### Looking through crystals that contain nitrogen for a given band gap

The task here is to find, among 12 crystals that contain nitrogen, a crystal whose band gap is 2.15 eV within 0.10 eV. Each candidate is calculated in turn with HSE06 in VASP. Before these calculations, the structures were relaxed with a different method, r2SCAN. Before the search begins, the mean atomic mass is known for all candidates. The values are listed below.

| candidate | mean atomic mass (u) |
|---|---|
| SiCN2 (Pmn2_1) | 17.03 |
| Sc2InN3 (P-3m1) | 41.13 |
| Al3AsPN (Imm2) | 33.47 |
| Sc2Al3InN6 (P-3m1) | 30.81 |
| ScAl5N6 (P-4m2) | 21.99 |
| YSc4AlIn2N8 (C2/m) | 39.84 |
| Ga3In2N5 (I-4m2) | 50.88 |
| Mg2CdN2 (P-3m1) | 37.81 |
| ZnCd2C3N6 (C2/m) | 34.19 |
| GaAlN2 (Pmc2_1) | 31.18 |
| GaIn3N4 (R-3m) | 58.78 |
| Ba3NaN (P6_3/mmc) | 89.80 |

For crystals that contain nitrogen, earlier results indicate that the band gap is mostly smaller where the mean atomic mass is higher. The choice of candidates follows this trend.

1. Starting with YSc4AlIn2N8, we obtain a band gap of 2.30 eV.
2. We are above the target, so a crystal with a higher mean atomic mass comes next. For Sc2InN3, with 41.13 u, the value is 2.14 eV.

This crystal therefore meets the target of 2.15 eV within the tolerance, and the search ends after two runs.